Among 12 crystals of the Cu3Au type, we seek one whose transverse speed of sound is 1.654 km/s within 0.040 km/s, calculating candidates one by one with SevenNet-0 in SevenNet 0.13.0.

Known values of mean atomic mass for the candidates are as follows.

```json
[
  {"candidate": "TiNi3", "mean atomic mass (u)": 56.0},
  {"candidate": "NiRh3", "mean atomic mass (u)": 91.9},
  {"candidate": "NbZn3", "mean atomic mass (u)": 72.3},
  {"candidate": "VZn3", "mean atomic mass (u)": 61.8},
  {"candidate": "CoCu3", "mean atomic mass (u)": 62.4},
  {"candidate": "NiCu3", "mean atomic mass (u)": 62.3},
  {"candidate": "FePd3", "mean atomic mass (u)": 93.8},
  {"candidate": "MnAl3", "mean atomic mass (u)": 34.0},
  {"candidate": "Co3Pd", "mean atomic mass (u)": 70.8},
  {"candidate": "HfAg3", "mean atomic mass (u)": 125.5},
  {"candidate": "NiAu3", "mean atomic mass (u)": 162.4},
  {"candidate": "Pd3Pt", "mean atomic mass (u)": 128.6}
]
```

Among crystals of the Cu3Au type, a higher mean atomic mass mostly goes with a lower transverse speed of sound, according to earlier results. The search uses this trend to pick the next candidate.

NiRh3 comes first and gives 2.616 km/s.

A value that is too high calls for a higher mean atomic mass, so NiAu3, whose mean atomic mass is 162.4 u, is calculated next, giving 0.923 km/s.

Following a straight line through the two latest results, the target lies at a mean atomic mass near 132.0 u, so Pd3Pt (128.6 u), the nearest remaining candidate, is tried and gives 1.834 km/s.

At this point the search is closed without a result. Its guiding rule and the values obtained so far require mean atomic mass between 128.6 u and 162.4 u. The untried candidates all lie outside this window. The nearest computed value was Pd3Pt's, at 1.834 km/s.